The task is to find, among 10 crystals that contain oxygen, one with a lattice thermal conductivity at 300 K within 1 W/(m K) of 50 W/(m K). Each candidate requires a separate PBEsol calculation in GPAW. The Debye temperature of each candidate is known from earlier calculations and is listed below.

| candidate | elastic Debye temperature (K) |
|---|---|
| SnO2 (rutile) | 522 |
| Si2As2O (Cmc2_1) | 342 |
| SiGeO4 (Cmmm) | 905 |
| CeO2 (fluorite) | 473 |
| GeO2 (rutile) | 732 |
| BAsO4 (I-4) | 493 |
| SrO (rock salt) | 439 |
| AlBO3 (R-3c) | 1040 |
| Ba2ZnWO6 (Fm-3m) | 401 |
| LuBO3 (R-3c) | 460 |

The choice is guided by earlier results for crystals that contain oxygen, in which a higher Debye temperature was mostly accompanied by a higher lattice thermal conductivity at 300 K. Starting with CeO2, the calculated lattice thermal conductivity at 300 K is 15 W/(m K). Too low. Next: SiGeO4, with a higher Debye temperature (905 K). Result: 50 W/(m K). This is the crystal sought. The search is complete after two runs.